The candidates are 10 crystals that contain calcium, and the target is a volume per atom of 19.6 Å³, within 0.5 Å³. Calculations with PBE in VASP treat them one at a time.

For all candidates, the mean atomic mass is available beforehand:

```
candidate            mean atomic mass (u)
Cs2CaHgF6 (Fm-3m)                    62.0
CaZn2P2 (P-3m1)                      46.6
CaLa4CdSe8 (I-4)                     95.7
CaZr8Pb7O24 (Pm-3m)                  65.1
CaRhSO2 (P4/mmm)                     41.4
CaZr2SnSe6 (P4/mmm)                  81.5
CaVPt (Pbcm)                         95.4
CaRu2PbO6 (I-42m)                    54.5
CaSmCo3As2 (Pmma)                    73.9
CaSnF4 (P2_1)                        39.1
```

Earlier results show a trend among crystals that contain calcium: the mean atomic mass and the volume per atom mostly rise together, so a higher mean atomic mass points to a larger volume per atom. The candidates are chosen accordingly. The first candidate is CaVPt, with a volume per atom of 20.8 Å³. The value is too high, which points to a lower mean atomic mass. The next candidate, CaZr2SnSe6 at 81.5 u, gives 28.5 Å³. The result for CaZr2SnSe6 moved away from the target, against the rule of thumb, so the mean atomic mass is not all that matters. The search continues. A value that is too high calls for a lower mean atomic mass, so CaZn2P2, whose mean atomic mass is 46.6 u, is calculated next, giving 19.4 Å³. This crystal is the one sought, which ends the search after three runs.